For GaSe (R3m), the task is to locate the strain along [11-20] under uniaxial stress that gives a volume per atom of 25.810 Å³, with a tolerance of 0.020 Å³. The runs are done with rVV10 in the unnamed plane-wave code. The calculations can only be run at the following settings: -0.8, 0, +0.8 and +1.6 %.

A first calculation at 0 % yields 25.626 Å³. Our current result is too low. We know from physics that stretching a crystal usually gives it more volume. This points to +1.6 % as the next setting, and the calculation gives 25.824 Å³.

This agrees with the target within the tolerance, which concludes the search. By interpolation between the runs, exactly 25.810 Å³ corresponds to about +1.487 %.